## On the strain along [11-20] under uniaxial stress required for a chosen mean nearest-neighbour distance in InN (wurtzite)

For InN (wurtzite), the mean nearest-neighbour distance is to be brought to 2.149 Å, within 0.001 Å, by varying the strain along [11-20] under uniaxial stress. Calculations with PBEsol in Quantum ESPRESSO 7.5 supply the values. The accessible settings are limited to -2.4, -1.6, -0.8 and 0 %.

Starting at 0 %, the calculation returns 2.152 Å. So far the result is too high. It is known that stretching a crystal usually moves its atoms apart. The search therefore moves to −1.6 %, which gives 2.147 Å.

The last two runs, joined by a straight line, meet the target near −0.96 %. Of the available settings, −0.8 % is closest. It gives 2.150 Å. With the target at 2.149 Å, the result falls within the tolerance. The search therefore stops.